### Finding the strain along [100] under uniaxial stress that gives ZnCdW2O8 (P2) a chosen volume per atom

This section looks for the strain along [100] under uniaxial stress at which ZnCdW2O8 (P2) has a volume per atom of 12.312 Å³. A deviation of 0.008 Å³ is allowed. The calculations use PBE in SIESTA. We were limited to runs at -1.2, 0, +1.2 and +2.4 %.

A first run is made at -1.2 %. It gives 12.264 Å³. So far the result is too low. Since stretching a crystal usually gives it more volume, the next setting should be 0 %. The run with 0 % gives 12.311 Å³. The result matches 12.312 Å³ within the tolerance. So the search stops after two runs.